Which biaxial strain in the (0001) plane gives Cd2TeSe (R3m) a maximum zone-centre phonon frequency without LO shift of 246.6 cm⁻¹, within 0.9 cm⁻¹? We answer this with Stillinger-Weber calculations in LAMMPS 22 Jul 2025. We treat the settings as a discrete list: -3, -1.5, 0, +1.5 and +3 %. A run at any value outside this list is not possible.

The first run, at 0 %, gives 241.5 cm⁻¹. Too low. With only one run we lack a direction, so we calculate at -1.5 % and find 246.1 cm⁻¹. The result matches 246.6 cm⁻¹ within the tolerance, which ends the search.